Matching a required elastic constant C44 within a set of crystals of space group P-3m1 that contain boron

Among 8 crystals of space group P-3m1 that contain boron, I look for an elastic constant C44 of 183.3 GPa within 7.0 GPa. Each candidate is calculated in turn with MACE-MPA-0 in MACE.

The volume per atom of each candidate is known from earlier calculations and is listed in the table below.

| candidate | volume per atom (Å³) |
|---|---|
| Ta3Nb3B4C2 | 11.92 |
| Hf4W2BN | 16.02 |
| Ti4In2BO | 15.25 |
| WMoB4 | 9.30 |
| NbV2B2C | 10.41 |
| ZrTa2B3 | 12.90 |
| Hf4Ru2BN | 15.40 |
| Hf4Cr2BN | 15.84 |

For crystals of space group P-3m1 that contain boron, earlier results indicate that the elastic constant C44 is mostly lower where the volume per atom is larger. This guides my choice. I begin with Hf4Cr2BN and find an elastic constant C44 of 35.7 GPa. The value lies below the target, so I select NbV2B2C, with a smaller volume per atom of 10.41 Å³. I find 204.2 GPa. With the result above the target, I move to Ta3Nb3B4C2, whose volume per atom of 11.92 Å³ is larger. The calculation gives 228.2 GPa. Ta3Nb3B4C2 does not follow the rule of thumb, indicating that factors other than the volume per atom also count. Since the value is too high, the next candidate should have a larger volume per atom. I take ZrTa2B3 (12.90 Å³), which yields 180.5 GPa. This crystal matches the target of 183.3 GPa within the tolerance, so it is the one I was looking for. The search took four runs.